### Picking a crystal from crystals of space group P-3m1 to match a set minimum direct gap

Problem: which of 10 crystals of space group P-3m1 has a minimum direct gap of 1.56 eV, within 0.05 eV? I calculate the minimum direct gap with PBE+rVV10L in VASP 6.6.1, one candidate at a time. For each candidate I already know the mean nearest-neighbour distance from earlier calculations:

```
candidate	mean nearest-neighbour distance (Å)
SrZn2P2	2.58
TiSn2S6	2.54
MoTeSe	2.61
Sc2AlN3	2.17
SrZn2N2	2.25
SrZn2As2	2.67
Sc2InN3	2.27
WTeSe	2.62
Cs2PdC2	2.24
MoSeS	2.45
```

Earlier results for crystals of space group P-3m1 show that those with a larger mean nearest-neighbour distance mostly have a smaller minimum direct gap. I use this to choose the next candidate.

My first choice is SrZn2As2, which gives 0.26 eV. The result is below the target. Next I try Sc2InN3, whose mean nearest-neighbour distance is smaller (2.27 Å), and obtain 2.09 eV. The value is too high, so the next candidate is MoSeS, with a larger mean nearest-neighbour distance of 2.45 Å. It yields 1.55 eV. With this I have found the crystal for the target of 1.56 eV after three runs.